We look among 9 crystals of space group I4mm for one with a maximum zone-centre phonon frequency without LO shift of 228.30 cm⁻¹, within 20.00 cm⁻¹. Each candidate is calculated separately with LDA in the unnamed plane-wave code.

The mean atomic mass is already known for every candidate and is listed below.

| candidate | mean atomic mass (u) |
|---|---|
| BaCaHf2O6 | 63.0 |
| Cs2ZrI5Br | 119.0 |
| Cs2GeI5Br | 117.0 |
| Cs2TiI5Br | 114.2 |
| AlBiTeO2 | 79.1 |
| Cs2SnI5Br | 122.1 |
| GaBiTeO2 | 87.7 |
| YBiTeO2 | 91.5 |
| TiCoNiSi6 | 37.1 |

What we know from crystals of space group I4mm is that a higher mean atomic mass tends to come with a lower maximum zone-centre phonon frequency without LO shift. The choice of candidates follows from this. The first candidate is YBiTeO2, and its maximum zone-centre phonon frequency without LO shift comes out as 476.69 cm⁻¹. The value exceeds the target, so Cs2SnI5Br, with a higher mean atomic mass of 122.1 u, comes next and gives 185.07 cm⁻¹. Drawing a straight line through the last two results, we expect the target at a mean atomic mass of roughly 117.6 u. We take Cs2GeI5Br (117.0 u) and obtain 185.12 cm⁻¹. With the value too low, the next choice is Cs2TiI5Br, which has a lower mean atomic mass of 114.2 u and gives 241.14 cm⁻¹. This crystal matches the target of 228.30 cm⁻¹, and the search ends after four runs.